Target: a band gap of 1.8 eV, within 0.1 eV. Candidates: 12 films that contain indium. Each is calculated in turn with PBEsol in VASP.

The table lists the mean nearest-neighbour distance of each candidate, taken from earlier calculations.

| candidate | crystal structure | film | mean nearest-neighbour distance (Å) |
|---|---|---|---|
| AlInTe3(0001) | R-3 | 19.5 Å | 2.80 |
| InSn(010) | C2/m | 6.6 Å | 3.09 |
| InAs(110) | zinc blende | 12.9 Å | 2.62 |
| AlInAsP(100) | Pmn2_1 | 4.1 Å | 2.39 |
| Al2In2AsN3(010) | Cm | 3.5 Å | 1.94 |
| InP(001) | rock salt | 13.6 Å | 2.70 |
| AlInSbAs(11-20) | P3m1 | 10.8 Å | 2.54 |
| Al2Ga2InSb5(11-20) | R3m | 4.4 Å | 2.63 |
| Sc4AlInN6(010) | C2/m | 4.7 Å | 2.12 |
| ScInN2(100) | C2/m | 20.6 Å | 2.24 |
| AlInAg2Se4(100) | I-4 | 9.0 Å | 2.43 |
| GaIn2As2P(11-20) | P3m1 | 6.2 Å | 2.49 |

In earlier results for films that contain indium, mean nearest-neighbour distance and band gap mostly move in opposite directions. A candidate with a larger mean nearest-neighbour distance is therefore expected to have a smaller band gap.

Starting with InP(001) gives 0.0 eV.

That is too low, so the next candidate has a smaller mean nearest-neighbour distance: Al2In2AsN3(010), at 1.94 Å. It gives 1.9 eV.

A match. Search finished after two runs.